The question addressed was which of 8 crystals of three elements would have a band gap of 2.19 eV with a tolerance of 0.20 eV. Calculations with mBJ in VASP were performed on one candidate at a time. Before these calculations, the structures were relaxed with PBE. The mean atomic mass of each candidate was already known and is listed in the following table.

| candidate | mean atomic mass (u) |
|---|---|
| Al3GaS6 (R3) | 34.3 |
| Na2AuP (Cmcm) | 68.5 |
| GeSnS2 (R-3m) | 63.9 |
| MgZnSe2 (P3m1) | 61.9 |
| SrZrO3 (Pnma) | 45.4 |
| MgZnO2 (P4/mmm) | 30.4 |
| ScGaO3 (R3c) | 32.5 |
| Li6ZnO4 (P4_2/nmc) | 15.5 |

In earlier results for crystals of three elements, crystals whose mean atomic mass was higher mostly had a smaller band gap. Candidates were chosen with this in mind.

Starting with ScGaO3, the calculation gave 5.53 eV. Being too high, the result led to the choice of GeSnS2, a crystal with a higher mean atomic mass of 63.9 u, which yielded 0.16 eV. Being too low, the result led to the choice of SrZrO3, a crystal with a lower mean atomic mass of 45.4 u, which yielded 4.61 eV. To lower the result, a candidate with a higher mean atomic mass was selected, namely MgZnSe2 (61.9 u). It gave 2.99 eV. The search, which comprised four runs in total, did not produce the wanted crystal. Its guiding rule and the results obtained up to that point required a mean atomic mass from 61.9 u to 63.9 u, and no remaining candidate met this condition. The nearest result, 2.99 eV, belonged to MgZnSe2.